The goal is to find the strain along [110] under uniaxial stress at which the Fermi velocity of Ti2AlGa (P4/mmm) comes to 3.524 ×10⁵ m/s, give or take 0.003 ×10⁵ m/s. The tool for this is PBE, run in Quantum ESPRESSO. Runs were possible at a fixed set of values, namely 0, +1.5, +3 and +4.5 %.

A first run at 0 % returns 3.530 ×10⁵ m/s. Starting at one end of the range gave a value above the target. The search can now only go in one direction. It continues with +3 %. The result there is 3.479 ×10⁵ m/s.

The target is caught between 0 % and +3 %. So we run at +1.5 %, inside that range. It yields 3.523 ×10⁵ m/s. That counts as a match for 3.524 ×10⁵ m/s. The search stops after three runs.